Films with (001) faces with a chosen ionisation energy

Here we look for a crystal among 15 films with (001) faces with an ionisation energy of 5.6 eV, within 0.1 eV, calculating the ionisation energy with PBE in SIESTA 5.4.2 candidate by candidate. Before these calculations, all structures had been relaxed with PBEsol.

The band gap of each candidate comes from earlier calculations and is collected in the following table.

| candidate | crystal structure | film | band gap (eV) |
|---|---|---|---|
| Na4SnS4(001) | P-42_1c | 13.9 Å | 2.2 |
| AlGaO3(001) | C2/m | 16.7 Å | 1.9 |
| NaVO3(001) | C2/c | 5.5 Å | 3.3 |
| SnSO(001) | P2_13 | 11.5 Å | 1.0 |
| NaSi2(001) | P4_132 | 6.4 Å | 0.2 |
| SrZrO3(001) | Pnma | 5.8 Å | 3.6 |
| Sb3N5(001) | Cmcm | 15.6 Å | 0.2 |
| Na2CdSnS4(001) | I-42m | 9.9 Å | 0.4 |
| Al2Ga2GeO8(001) | C2/m | 22.9 Å | 1.5 |
| Ca3AsN(001) | Pnma | 10.0 Å | 0.8 |
| CaMoO4(001) | I4_1/a | 8.5 Å | 3.3 |
| TaNO(001) | C2/m | 19.2 Å | 1.7 |
| Al4GeO8(001) | C2/m | 7.6 Å | 1.8 |
| Zn3W3S4O8(001) | – | 7 Å, S at the surface | 1.9 |
| Pb3Te2Se(001) | Immm | 20.1 Å | 0.2 |

As a guide, earlier results show that films with (001) faces with a larger band gap mostly have a higher ionisation energy.

The search starts with NaVO3(001), which gives 7.1 eV. That is above the target. Next comes Na4SnS4(001), with a smaller band gap of 2.2 eV, and it gives 5.6 eV. So this is the crystal in question, and the search stops after two runs.